### Maximum lasting d-shell moment among crystals of three elements

Among 9 crystals of three elements, the target is a maximum lasting d-shell moment of 0.62 μB to within 0.10 μB. Calculations use PBEsol+DMFT in w2dynamics and treat one candidate at a time. The structures had been relaxed with r2SCAN before these calculations. The DMFT results are for the paramagnetic state at 600 K.

Values of maximum instantaneous d-shell moment from earlier calculations are available for all candidates and are shown in the following table.

| candidate | max. instantaneous moment of a d shell (μB) |
|---|---|
| InNi2Au (P4/mmm) | 0.976 |
| TaVSi (P4/nmm) | 1.991 |
| ZnCo2Si (P4/mmm) | 1.311 |
| PdPt3Se8 (R-3) | 0.876 |
| MgFeO2 (P4/mmm) | 3.858 |
| SrCo3O4 (P4/mmm) | 2.899 |
| TaNbN2 (Pc) | 1.568 |
| ZrMoN2 (P-6m2) | 1.663 |
| Nb6As5P (P-62m) | 1.727 |

Within crystals of three elements, earlier results link a larger maximum instantaneous d-shell moment to a larger maximum lasting d-shell moment in most cases. Candidates are chosen with this in mind. The search begins with TaNbN2, which gives 0.01 μB. Below target, so the search moves to TaVSi, with a larger maximum instantaneous d-shell moment (1.991 μB), and obtains 0.51 μB. To bring the value up, SrCo3O4 is chosen for its larger maximum instantaneous d-shell moment of 2.899 μB. It yields 2.87 μB. With three runs completed, the results and the guiding rule narrow the maximum instantaneous d-shell moment of the wanted crystal to the range from 1.991 μB to 2.899 μB. The candidate list contains no untried crystal in this range, so the search ends here. The nearest result was 0.51 μB, for TaVSi.